The goal is to find the pressure at which the lattice parameter b of Si2GeC (Cm) comes to 3.2779 Å, give or take 0.0090 Å. The tool for this is PBE+D3, run in CP2K. The calculations could be run only at 0, 4, 8 and 16 GPa.

The search begins at 4 GPa, which gives 3.4049 Å. A known effect guides the next step: pressure usually shortens the lattice parameters. The value so far is too high. So the search moves to 8 GPa. That run gives 3.3514 Å. A linear estimate from the last two runs puts the target near 13.5 GPa. We run at 16 GPa, the nearest setting. The result is 3.2758 Å. The value falls within the tolerance. With three runs, the search is complete.

Here are all the runs, in the order they were carried out.

| pressure (GPa) | b (Å) |
|---|---|
| 4 | 3.4049 |
| 8 | 3.3514 |
| 16 | 3.2758 |